For PdTe2 (CdI2 type) I look for the pressure at which the Fermi velocity comes to 6.62 ×10⁵ m/s, within 0.03 ×10⁵ m/s, using PBEsol+SOC calculations in GPAW 26.7.0. The crystal structures had been relaxed beforehand with a different method, r2SCAN. Keep in mind that the only settings I am able to compute are 0, 1.5, 3 and 6 GPa.

To start, I take 0 GPa and get 5.94 ×10⁵ m/s. My first run used a setting at one end of the range, and the value came out too low. That leaves settings on one side only, so I try 3 GPa next, which gives 6.33 ×10⁵ m/s. From a straight line through the two latest points I estimate about 5.2 GPa. So I run at 6 GPa, the nearest setting available, and find 6.60 ×10⁵ m/s. That is within the tolerance, so I stop here.